Searching crystals of space group I-4m2 for a target elastic constant C13

This section describes a search over 15 crystals of space group I-4m2. The target is an elastic constant C13 of 63.64 GPa, with a tolerance of 3.00 GPa, and each elastic constant C13 is computed with PET-OMAD-S in UPET 0.3.1, one candidate at a time. The table below gives the mean nearest-neighbour distance for each candidate, taken from earlier calculations.

| candidate | mean nearest-neighbour distance (Å) |
|---|---|
| TiSi2C3 | 1.92 |
| Ge5Sn | 2.50 |
| Al3Ga2In2As7 | 2.49 |
| Si3GeC2 | 1.99 |
| Ga3As2N | 2.24 |
| BeCd2Se3 | 2.45 |
| MgHg2S3 | 2.49 |
| Hf2Ti2CN | 2.15 |
| KLiMgTe2 | 2.99 |
| AlB2As3 | 2.16 |
| Si2GeSn3 | 2.56 |
| Al2In3P5 | 2.46 |
| Si9Ge | 2.36 |
| Al7SbAs6 | 2.48 |
| AlIn2AsN2 | 2.15 |

In crystals of space group I-4m2, as earlier results show, the elastic constant C13 mostly decreases as the mean nearest-neighbour distance becomes larger. This served as our guide in the search.

1. The first candidate is Ge5Sn, and its elastic constant C13 comes out as 42.78 GPa.
2. Since the value is too low, the next choice is Si9Ge, with a smaller mean nearest-neighbour distance of 2.36 Å. Its result is 61.76 GPa.

This crystal therefore meets the requirement, which completes the search after two runs.